Band gap of SbAsI3Cl3 (single layer) versus share of Cl replaced by Br: search for a target value

The aim is to find the share of Cl replaced by Br at which the band gap of SbAsI3Cl3 (single layer) reaches 2.67 eV, within 0.01 eV. Calculations with PBE in VASP 6.6.1 are used. The available settings are limited to 0, 33.3, 50, 83.3 and 100 %.

We start at 100 % and obtain 2.56 eV. With the value of the first run too low at the extreme setting, the search can proceed in one direction only. It continues with 83.3 %, giving 2.59 eV.

A straight line through the two latest results meets the target near 39 %, so 33.3 % is run next. It gives 2.70 eV. A straight line through the last two runs reaches the target at about 47 %. The nearest available setting, 50 %, gives 2.66 eV. This satisfies the target within tolerance, and the search ends.